The task is to find, among 10 crystals that contain magnesium, one whose minimum direct gap equals 4.26 eV within 0.09 eV. Each candidate is calculated in turn with Quantum ESPRESSO at the WC level. The crystal structures were relaxed beforehand with PBE.

The following table gives the mean atomic mass, already known, for every candidate.

\begin{tabular}{lrr}
\hline
candidate & structure & mean atomic mass (u) \\
\hline
MgPb2S3 & P-3m1 & 89.1 \\
MgSiN2 & Pna2\_1 & 20.1 \\
SrMg2N2 & P-3m1 & 32.8 \\
MgZn3O4 & Pm & 35.6 \\
MgZn2SnO4 & P-42m & 42.2 \\
MgHgS2 & P3m1 & 72.3 \\
Mg2TeS & P4/mmm & 52.1 \\
MgZn2O3 & Cm & 33.8 \\
MgTi2O5 & Cmcm & 25.0 \\
Mg5SeS4 & R3m & 32.9 \\
\hline
\end{tabular}

Among crystals that contain magnesium, those with a higher mean atomic mass have mostly been found to have a smaller minimum direct gap. The choice is guided accordingly.

A first calculation is made for Mg5SeS4, giving 2.48 eV. As the value lies below the target, MgSiN2 is selected, having a lower mean atomic mass of 20.1 u. It gives 4.31 eV. The search is ended here, since this crystal is the one sought. It was found after two runs.